The question is which of 10 crystals that contain rubidium has a band gap of 1.783 eV, within 0.100 eV. I calculate the band gap with PBEsol in CP2K, one candidate at a time. The table below gives the known mean atomic mass of each candidate.

\begin{tabular}{lrr}
\hline
candidate & structure & mean atomic mass (u) \\
\hline
RbNaF2 & R-3m & 36.61 \\
Rb4TiPtCl12 & P-3m1 & 56.12 \\
Rb3NbTe4 & I-42m & 107.46 \\
RbK2TaO8 & I-4 & 39.38 \\
Rb2SeBr6 & Fm-3m & 81.04 \\
Rb12IBr10Cl & C2/m & 82.79 \\
RbMgHBr2 & Pmmm & 54.12 \\
RbLuSe2 & R-3m & 104.59 \\
RbN3 & R-3m & 31.87 \\
RbHf2GaO6 & P4/mmm & 60.82 \\
\hline
\end{tabular}

Earlier results for crystals that contain rubidium show that those with a higher mean atomic mass mostly have a smaller band gap. This relation guides the choice among the candidates. First run: RbMgHBr2, giving 3.857 eV. The value lies above the target, which points to a higher mean atomic mass. The next candidate is Rb12IBr10Cl, with 82.79 u, and it yields 3.594 eV. Since the result is above the target, I picked a crystal with a higher mean atomic mass: Rb3NbTe4, at 107.46 u. It gives 1.428 eV. A straight line through the last two points gives a target mean atomic mass of roughly 103.42 u. Among those left, RbLuSe2 is closest at 104.59 u, and its result is 1.724 eV. This crystal meets the criterion, so I stopped after four runs.